## Screening films that contain nitrogen for a target ionisation energy

The question is which of 13 films that contain nitrogen has an ionisation energy of 4.51 eV, within 0.10 eV. The ionisation energy is calculated for one candidate at a time with PBEsol in Quantum ESPRESSO. The table below lists the mean nearest-neighbour distance for each candidate, taken from earlier calculations.

```
candidate      crystal structure                     film  mean nearest-neighbour distance (Å)
YN(001)                rock salt                    9.7 Å                               2.3295
MgSiN2(11-20)                R3m                    6.2 Å                               1.7608
ScInN2(11-20)               P3m1                    5.3 Å                               2.0462
GaAlN2(11-20)               P3m1                    4.7 Å                               1.8437
Ca2AuN(110)                 Cmcm                    3.4 Å                               2.2976
Al2B3N5(100)                  C2                    6.3 Å                               1.5338
TiSiN2O(010)                  Cc                   11.6 Å                               1.6981
LiMgN(101)                     –  12 Å, Li at the surface                               2.0856
AlBN2(010)                    Cm                    5.4 Å                               1.5609
GaN(10-10)              wurtzite                    8.3 Å                               1.8748
ScGaN2(11-20)                R3m                    6.6 Å                               1.9322
YAlN2(11-20)                P3m1                    3.4 Å                               1.9131
Ca2BrN(11-20)               R-3m                    7.3 Å                               2.4311
```

Among films that contain nitrogen, a larger mean nearest-neighbour distance has mostly gone with a lower ionisation energy in earlier results. The choice of candidates follows this trend.

A first calculation, for Ca2AuN(110), yields an ionisation energy of 2.65 eV. Since the result is below the target, the next candidate has a smaller mean nearest-neighbour distance. The choice is GaAlN2(11-20) (1.8437 Å), which gives 5.52 eV. Drawing a straight line through the two latest results gives a mean nearest-neighbour distance of about 2.0034 Å. Among the remaining crystals, ScInN2(11-20) (2.0462 Å) is nearest, with a result of 4.49 eV. This crystal is the one the search was looking for, found after three runs.